Finding the share of P replaced by As that gives MgGeP2 (I-42d) a wanted lattice parameter c

At what share of P replaced by As does MgGeP2 (I-42d) have a lattice parameter c of 11.010 Å, to within 0.020 Å? I find out with calculations in SevenNet, using SevenNet-0. Only the settings 0, 25, 50, 75 and 100 % are open to calculation.

I start at 0 % and obtain 10.857 Å. I began at an extreme setting, and the value came out too low. That leaves the settings on a single side, and of these I take 25 % next. The result is 11.005 Å. This meets the target of 11.010 Å within the tolerance, so no further run is needed.